### Matching a target maximum zone-centre phonon frequency without LO shift within a set of crystals of space group P2_1/m that contain oxygen

This section searches 9 crystals of space group P2_1/m that contain oxygen for a maximum zone-centre phonon frequency without LO shift of 571.1 cm⁻¹ within 20.0 cm⁻¹. Each candidate is calculated in turn with MACE-MPA-0+D3(BJ) in MACE.

Earlier calculations give the mean nearest-neighbour distance of each candidate, as the following table lists.

```
candidate  mean nearest-neighbour distance (Å)
AgSO3                                     1.69
TiVO4                                     1.82
LaLuO3                                    2.24
AuSO3                                     1.67
LuYO3                                     2.22
Lu2Si2O7                                  1.72
CuSO3                                     1.63
La2Si2O7                                  1.77
ZnSnO2                                    2.10
```

Among crystals of space group P2_1/m that contain oxygen, a larger mean nearest-neighbour distance mostly goes with a lower maximum zone-centre phonon frequency without LO shift, according to earlier results. The search uses this to pick the next candidate.

The search starts at LaLuO3, whose maximum zone-centre phonon frequency without LO shift is 541.3 cm⁻¹. This is too low, so we turn to a crystal with a smaller mean nearest-neighbour distance: LuYO3, with 2.22 Å, which gives 582.8 cm⁻¹. With this value within the tolerance, the search has found its crystal after two runs.